Question for this entry: at which biaxial strain in the (110) plane does the volume per atom of LiNi2Sn (Heusler) come to 12.88 Å³ (within 0.03 Å³)? I answer it with PET-OMAD-S runs in UPET 0.3.1. For this, I am restricted to runs at -2, -1, 0, +1 and +2 %.

Starting at +1 %, I get 13.09 Å³. So far the result is too high. I know that stretching a crystal usually gives it more volume, so the next setting to try was −1 %. It gave 12.80 Å³.

A straight line through the last two runs reaches the target at about −0.4 %. The nearest setting available is 0 %, which gives 12.94 Å³. No setting hits the target. −1 % and 0 % are neighbours, and 12.88 Å³ lies between their results, but neither is within tolerance. The closest is 0 % with 12.94 Å³. A straight line between the two reaches 12.88 Å³ at about −0.4 %.

The table below collects the runs from this entry in the order I ran them.

```
strain (%),volume per atom (Å³)
1,13.09
-1,12.80
0,12.94
```